The aim was a volume per atom of 10.46 Å³ for HfTi3O8 (Cmmm), with a tolerance of 0.01 Å³, reached by varying the biaxial strain in the (001) plane. All runs were done in SIESTA at the LDA level. Runs were available for -1, -0.5, 0, +0.5 and +1 %, and only for these.

Starting at -0.5 %, the calculation returned 10.52 Å³. It is known that stretching a crystal usually gives it more volume. With the value too high, -1 % was chosen next and gave 10.45 Å³. Since this met the target within the tolerance, the search was complete after two runs. By interpolating between the runs, the setting for exactly 10.46 Å³ was estimated at about -0.929 %.